## Searching crystals that contain indium for a chosen longitudinal speed of sound

One by one, 10 crystals that contain indium are calculated with PET-MAD-S 1.6 in UPET, with the goal of finding a longitudinal speed of sound of 3.68 km/s within 0.20 km/s.

The following table gives the mean atomic mass, already available for all candidates.

| candidate | structure | mean atomic mass (u) |
|---|---|---|
| LuIn2Ge | P4/mmm | 119.3 |
| In5Sb3P2 | Imm2 | 100.1 |
| In4TeS3 | P2_1 | 85.4 |
| AlGa2In3Sb6 | Cm | 103.5 |
| Al2Ga3InN6 | P31m | 38.5 |
| Sc4InN5 | R-3m | 36.5 |
| InAg6Bi | Pmm2 | 121.4 |
| AlInAs2 | P3m1 | 72.9 |
| Al3Ga4InSb8 | R3m | 90.5 |
| InCuSe2 | P3m1 | 84.1 |

Earlier results give a useful pointer here: among crystals that contain indium, those with a higher mean atomic mass tend, in most cases, to have a lower longitudinal speed of sound.

For AlInAs2, the first candidate, the calculated longitudinal speed of sound is 4.70 km/s. Being above the target, this result leads us to Al3Ga4InSb8, which has a higher mean atomic mass of 90.5 u. The calculation returns 4.06 km/s. Fitting a straight line to the last two results places the target at a mean atomic mass of about 100.9 u. Among those left, In5Sb3P2 with 100.1 u comes closest, and the calculation returns 3.89 km/s. From a linear estimate based on the last two results, the target should lie at a mean atomic mass near 112.0 u. The nearest remaining candidate, LuIn2Ge at 119.3 u, gives 3.44 km/s. Drawing a straight line through the two most recent results, the target corresponds to a mean atomic mass of roughly 109.1 u. Of the candidates left, AlGa2In3Sb6 (103.5 u) is nearest, and its result is 3.79 km/s. That crystal meets the target within the tolerance, so the search concludes here, having taken five runs.